Calculations with PBEsol in the unnamed plane-wave code are made for one candidate after another, to find which of 9 crystals of space group F-43m has a band gap of 2.278 eV within 0.080 eV. The mean nearest-neighbour distance of every candidate is known from previous calculations and is tabulated as follows.

```
candidate  mean nearest-neighbour distance (Å)
SiGe6O8                                   1.83
SiPb6O8                                   2.00
Ga2AsP                                    2.38
In5CuSe8                                  2.58
CsLiMoS4                                  2.49
SiSn6O8                                   1.95
TiIrWMo                                   2.69
TiNi4PbO8                                 1.95
TiCu4Ir                                   2.49
```

For crystals of space group F-43m, previous results indicate that the band gap is mostly smaller where the mean nearest-neighbour distance is larger. Candidates are chosen accordingly.

The first candidate is SiSn6O8, whose band gap comes out as 1.311 eV. The value lies below the target. The next candidate has a smaller mean nearest-neighbour distance: SiGe6O8, at 1.83 Å, which gives 2.308 eV. This lies within the tolerance of the target, and the crystal is the one looked for. The search ends after two runs.